The target was a density of 4.69 g/cm³, within 0.10 g/cm³, and the candidates were 13 crystals that contain iron. I calculated them one at a time with PET-OMat-S in UPET. The mean atomic mass of each candidate was already known and is listed below.

| candidate | mean atomic mass (u) |
|---|---|
| FeCoNi2B4 (Pmm2) | 34.4 |
| MnFeCoNi9 (P4mm) | 58.2 |
| Sr2FeSeO6 (Fm-3m) | 40.6 |
| FeCo (Cmmm) | 57.4 |
| MnFe3B2 (Fmm2) | 40.7 |
| FeCo2Au4 (R-3m) | 137.4 |
| Sc5FeN6 (P-3m1) | 30.4 |
| MnFe2Co (P3m1) | 56.4 |
| Mn3Fe3Ge2 (Pmmn) | 59.7 |
| LaFe2Si2 (I4/mmm) | 61.4 |
| Mn2FeGe (Ama2) | 59.6 |
| Mn2FeNi12Pd (Pmmm) | 61.0 |
| MnFe4Co6Ni5 (Fmmm) | 57.8 |

For crystals that contain iron, a higher mean atomic mass had mostly gone with a higher density in earlier results. I chose candidates with that in mind.

1. I started with LaFe2Si2, which gave 6.24 g/cm³.
2. Since the value was too high, I went for MnFe3B2, with a lower mean atomic mass of 40.7 u. It came out at 7.49 g/cm³.
3. The step to MnFe3B2 led away from the target, against expectation, so the mean atomic mass did not tell the whole story. The search continued. Since the value was too high, I went for Sc5FeN6, with a lower mean atomic mass of 30.4 u. It came out at 4.68 g/cm³.

Since that was close enough to 4.69 g/cm³, this crystal was the one sought.